Using PET-OMat-S in UPET, we calculate the mean nearest-neighbour distance of 12 crystals that contain lutetium one after the other until one reaches 2.45 Å within 0.04 Å. Each candidate comes with a known mean atomic mass, listed here.

| candidate | structure | mean atomic mass (u) |
|---|---|---|
| LuGa5Co | P4/mmm | 83 |
| LuPdBi | half-Heusler | 163 |
| LuCo6Ge6 | P6/mmm | 74 |
| Lu2WMoO8 | Immm | 63 |
| LuAlN2 | I4_1/amd | 57 |
| LuN | rock salt | 94 |
| Cs3La2LuS6 | C2/m | 87 |
| LuAu2B2C | I4/mmm | 100 |
| LaLuAl2O6 | Fm-3m | 46 |
| Cs2LuAuI6 | P4/mmm | 140 |
| LuNbO4 | P-4m2 | 55 |
| LuYAl2O6 | I-42m | 41 |

Earlier results for crystals that contain lutetium show that those with a higher mean atomic mass mostly have a larger mean nearest-neighbour distance. This guides the choice of candidates. We take LuNbO4 first and obtain a mean nearest-neighbour distance of 2.08 Å. The value lies below the target. We therefore choose Cs3La2LuS6, with a higher mean atomic mass of 87 u, and obtain 2.97 Å. The last two results, joined by a straight line, point to a mean atomic mass of about 68 u. Of the candidates left, Lu2WMoO8 (63 u) comes closest, and its calculation returns 1.99 Å. A straight line through the last two results puts the target at a mean atomic mass of about 74 u. Among the remaining candidates, LuCo6Ge6 comes nearest (74 u), and it gives 2.46 Å. Here the result agrees with the target of 2.45 Å, which identifies this crystal as the one sought.